We are looking for a crystal with an ionisation energy of 5.430 eV, within 0.050 eV, among 12 films that contain tellurium. The ionisation energy of each candidate is calculated with PBE in the unnamed plane-wave code, one by one. From previous calculations, the candidates have these values of band gap:

| candidate | crystal structure | film | band gap (eV) |
|---|---|---|---|
| Hg5Te2S3(11-20) | R3m | 8.8 Å | 0.9 |
| ZrGeTe4(110) | Cmc2_1 | 3.9 Å | 1.2 |
| Zn2Cd2Hg2Te3S3(010) | – | 9 Å, S at the surface | 0.6 |
| HgTe(10-10) | P3_221 | 17.8 Å | 0.8 |
| Pb4TeSeS2(11-20) | R3m | 11.0 Å | 0.8 |
| AlGaTeO6(100) | P-42_1m | 4.6 Å | 1.8 |
| ZnCdTeSe(11-20) | R3m | 15.3 Å | 1.1 |
| Mg2Cd2TeSe3(11-20) | P3m1 | 8.8 Å | 1.9 |
| Zn2Hg2TeSe2S(11-20) | R3m | 4.3 Å | 1.7 |
| CsVAs2Te7(100) | C2 | 5.3 Å | 0.3 |
| Pt3Te4Se2(010) | Cm | 4.0 Å | 0.8 |
| Sb4Te3Se3(010) | C2/m | 4.2 Å | 1.5 |

Earlier results for films that contain tellurium offer a useful guide: those with a larger band gap mostly have a higher ionisation energy as well.

The first candidate is Hg5Te2S3(11-20), with an ionisation energy of 5.305 eV.

That falls short of the target, which points to a larger band gap. The choice is ZnCdTeSe(11-20), with a band gap of 1.1 eV, and it comes out at 5.415 eV.

So this is the crystal we set out to find, and it took two runs to get there.